# A target maximum atomic spin moment among films that contain nickel

Here we have 10 films that contain nickel, and we want the one whose maximum atomic spin moment is 1.36 μB, give or take 0.10 μB. The maximum atomic spin moment of each candidate gets calculated with PBEsol in VASP 6.6.1, one after the other.

Earlier calculations have the density of states near the Fermi level for all the candidates, listed below.

```
candidate	crystal structure	film	DOS within 0.2 eV of the Fermi level (states/eV per atom)
Co2Ni(110)	I4/mmm	3.4 Å	1.38
Cr3NiSb4(10-10)	P-3m1	3.4 Å	0.68
AlCo2Ni(100)	I4/mmm	5.3 Å	1.44
CrNi3(100)	I4/mmm	6.9 Å	1.27
Fe2Co3Ni(110)	Pmm2	6.0 Å	1.13
GaNi3(111)	Cu3Au type	4.1 Å	1.28
MnFe2Ni3(110)	Pmmm	6.1 Å	0.98
MnNi(110)	CsCl type	12.2 Å	0.64
Ni4Pd(001)	C2/m	10.6 Å	1.75
Fe3Ni2Pt(100)	Cmmm	7.2 Å	1.03
```

So for films that contain nickel, earlier results say the density of states near the Fermi level and the maximum atomic spin moment mostly move in opposite directions. A higher density of states near the Fermi level tends to mean a smaller maximum atomic spin moment, and we pick on that basis. The first candidate is Cr3NiSb4(10-10), and it gives 3.13 μB. The result exceeds the target, and the search turns to a higher density of states near the Fermi level. The choice is Fe2Co3Ni(110), at 1.13 states/eV per atom, which yields 2.74 μB. The value is too high. A crystal with a higher density of states near the Fermi level is taken next, AlCo2Ni(100) (1.44 states/eV per atom), and gives 1.33 μB. So the search is over, since this crystal is the one being looked for.